### Which of the crystals of two elements has the maximum zone-centre phonon frequency without LO shift we are after

Among 11 crystals of two elements, I looked for one with a maximum zone-centre phonon frequency without LO shift of 611.1 cm⁻¹, within 20.0 cm⁻¹, calculating one at a time with LDA in the unnamed plane-wave code. For each candidate, the mean nearest-neighbour distance is known from previous calculations:

| candidate | structure | mean nearest-neighbour distance (Å) |
|---|---|---|
| GePb | zinc blende | 2.71 |
| FePt3 | Cu3Au type | 2.71 |
| SnO2 | rutile | 2.04 |
| MnS | rock salt | 2.40 |
| CsRb4 | C2/m | 4.64 |
| Al3Fe5 | Cmmm | 2.39 |
| NiCu2 | fluorite | 2.30 |
| HfC | rock salt | 2.29 |
| Ta2W | CdI2 type | 2.76 |
| Cr2S3 | R-3 | 2.30 |
| ThCd2 | P6/mmm | 3.01 |

Earlier results for crystals of two elements show that those with a larger mean nearest-neighbour distance mostly have a lower maximum zone-centre phonon frequency without LO shift, so I used that to guide the choice. First up was MnS, with a result of 277.2 cm⁻¹. That is too low, so the next candidate needed a smaller mean nearest-neighbour distance: SnO2, with 2.04 Å. It gave 755.0 cm⁻¹. Drawing a straight line through the last two points suggests a mean nearest-neighbour distance of roughly 2.15 Å. The closest remaining candidate is HfC, at 2.29 Å, which gave 460.9 cm⁻¹. Unfortunately, the search ended without finding it. What the results and the search rule point to is a mean nearest-neighbour distance between 2.04 Å and 2.29 Å, and there is no untested candidate left in that range. The closest value was that of SnO2, at 755.0 cm⁻¹.